Among 12 crystals that contain cobalt, the search is for a crystal with a volume per atom of 14.3 Å³, within 0.3 Å³, and the candidates are taken one by one and calculated with PET-OMat-S using UPET 0.3.1.

Each candidate's mean atomic mass is available beforehand and is given in the following table.

```
candidate    structure  mean atomic mass (u)
FeCo2Ni           P2/m                  58.1
CoCuSnBi          P3m1                 112.5
Al4Co3Ni         Im-3m                  42.9
VCoPt2Si4           Pm                  76.5
CoSi2             Cmce                  38.4
CoNiPt2Si4          Pm                  77.5
CoAgSn2          P-3m1                 101.1
Ti2CoIrSb2       P-4m2                  98.4
CoAsS             P2/m                  55.3
Co2Ni3Cu2           Cm                  60.1
AlCo3       Cu3Au type                  50.9
AlCoCu            Imma                  49.8
```

For crystals that contain cobalt, earlier results indicate that a higher mean atomic mass mostly comes with a larger volume per atom. This relation is used to direct the search.

Starting with AlCo3, the calculation gives a volume per atom of 11.4 Å³.

This falls short of the target, and the search therefore turns to a crystal with a higher mean atomic mass, namely VCoPt2Si4 (76.5 u). Its result is 14.2 Å³.

This crystal is therefore the one that was sought, and the search ends here.